Looking for a minimum direct gap of 1.30 eV within 0.03 eV among 9 crystals that contain cadmium, calculating one candidate at a time with PBE+D3(BJ) in CP2K. The structures used here were relaxed with PBEsol first.

The candidates with their known mean atomic mass:

| candidate | structure | mean atomic mass (u) |
|---|---|---|
| Mg2Cd2HgSe5 | R3m | 86.89 |
| Cs2CdS2O6 | R-3m | 48.94 |
| Zn2CdTeSe2 | P3m1 | 88.12 |
| MgZn3CdSe5 | R3m | 72.77 |
| ZnCd5S6 | R3 | 68.32 |
| ZnCd7Se8 | P3m1 | 92.75 |
| CdHgPBr | Pmm2 | 105.97 |
| ZnCd3HgTe5 | Cm | 124.12 |
| ZnCdSn2O4 | Pmm2 | 59.90 |

The choice is guided by earlier results for crystals that contain cadmium, where a higher mean atomic mass mostly came with a smaller minimum direct gap.

1. We started with CdHgPBr. Its minimum direct gap comes out at 1.15 eV.
2. Too low, so we chose ZnCd7Se8, with a lower mean atomic mass of 92.75 u. It gives 0.65 eV.
3. That went the wrong way for ZnCd7Se8. Mean atomic mass clearly isn't the whole story, but the search goes on. To bring the result up, ZnCd5S6 is calculated next, with a lower mean atomic mass of 68.32 u. It gives 1.30 eV.

That matches 1.30 eV within the tolerance, so this is our crystal.